Tuning the density of Ca4CI4 (I4/mmm) by pressure

The question is at which pressure the density of Ca4CI4 (I4/mmm) equals 4.369 g/cm³, to within 0.020 g/cm³. It is answered by r2SCAN calculations carried out in GPAW. Runs are available only at the following settings: 0, 1.5, 3 and 4.5 GPa.

The first run is made at 0 GPa and gives 4.206 g/cm³. As pressure raises the density, a value that is too low indicates on which side to continue. The next run uses 3 GPa and yields 4.512 g/cm³.

The last two results, joined by a straight line, put the target near 1.6 GPa. The run is made at 1.5 GPa, the closest available setting, and gives 4.368 g/cm³. The tolerance is met. No further runs are made.